The aim is to find the thickness of a film with (11-20) faces at which the ionisation energy of Li2HCl (R-3m) equals 5.51 eV, within a tolerance of 0.02 eV. The calculations use r2SCAN in VASP. The set of settings at which calculations were possible is limited to 5, 8.3, 11.6 and 15 Å.

The starting point is 5 Å, for which the calculation returns 5.34 eV. A value that is too low at an extreme setting leaves only one direction open. Accordingly, 11.6 Å was examined next, and it gave 5.65 eV. The results at 5 Å and 11.6 Å lie on either side of the target, so the next run is placed between them, at 8.3 Å. It gives 5.51 eV. Since this agrees with the target of 5.51 eV to within the tolerance, the search concludes after three runs.